Looking for the share of N replaced by O that puts the formation energy of La4B2N5 (C2/m) at -1.882 eV/atom to within 0.050 eV/atom, using SevenNet-l3i5 calculations in SevenNet. The available settings are limited to 0, 40, 60, 80 and 100 %, and the answer must be sought among these.

We started at 60 % and got -2.116 eV/atom. Too low so far. To see which direction helps, a second run at 100 %: -2.486 eV/atom. The linear estimate says about 35 %. We ran the nearest available setting, 40 %, and got -1.853 eV/atom. That matches -1.882 eV/atom within the tolerance. Search finished.